# Which of the crystals of space group I4/mmm that contain oxygen meets the elastic constant C13 requirement

This memo describes a search among 13 crystals of space group I4/mmm that contain oxygen for a crystal whose elastic constant C13 is 108.5 GPa, within 4.0 GPa. Each candidate is calculated in turn with PET-OMat-S in UPET. The following table gives the mean nearest-neighbour distance of the candidates, based on earlier calculations.

```
candidate    mean nearest-neighbour distance (Å)
CrCd2O4                                    2.008
La2FeO4                                    2.147
Ca4As2O                                    2.583
Fe2NiO3                                    2.139
Bi2TeO2                                    2.583
Ba2Ca3As2O2                                2.721
Ba2La2CuO6                                 2.256
Ba3Pb2O7                                   2.325
Ca4Bi2O                                    2.728
Ag4WO4                                     2.127
Ba3Sn2O7                                   2.264
Ca4P2O                                     2.536
Ba2Cu3As2O2                                2.383
```

For crystals of space group I4/mmm that contain oxygen, earlier results indicate that the elastic constant C13 is mostly lower where the mean nearest-neighbour distance is larger. The choice of candidates follows this trend.

1. First, La2FeO4 is calculated, giving 73.7 GPa.
2. Since the value is too low, the next choice is CrCd2O4, with a smaller mean nearest-neighbour distance of 2.008 Å. The result is 110.7 GPa.

That value is close enough to 108.5 GPa, so this crystal is the one sought, found after two runs.